Calculations with HSE12 in VASP are used to find at which strain along [110] under uniaxial stress the mean nearest-neighbour distance of AlN (rock salt) equals 1.9767 Å, within 0.0020 Å. Calculations are available only at -3, -2, -1 and 0 %.

The first run, at -2 %, gives 1.9867 Å. So far the value is too high. It is known that stretching a crystal usually moves its atoms apart, and this points to -3 % as the next setting. The calculation there gives 1.9760 Å.

That is close enough to the target of 1.9767 Å, and the search stops here. Between the runs, a value of exactly 1.9767 Å would lie at roughly -2.93 %.